For YNbCS (R3m), the pressure is sought at which the Fermi velocity equals 3.32 ×10⁵ m/s to within 0.01 ×10⁵ m/s. The Fermi velocity is calculated with r2SCAN+rVV10 using VASP. The geometries were not relaxed in these calculations but taken from an earlier relaxation with r2SCAN. Calculations could be carried out only at the following settings: 0, 1.5, 3 and 6 GPa.

At 1.5 GPa, the result was 3.26 ×10⁵ m/s.

The value falls short of the target, and one run alone does not indicate the direction. A second run at 3 GPa gave 3.32 ×10⁵ m/s.

The target is thus met within the tolerance, and the search concludes.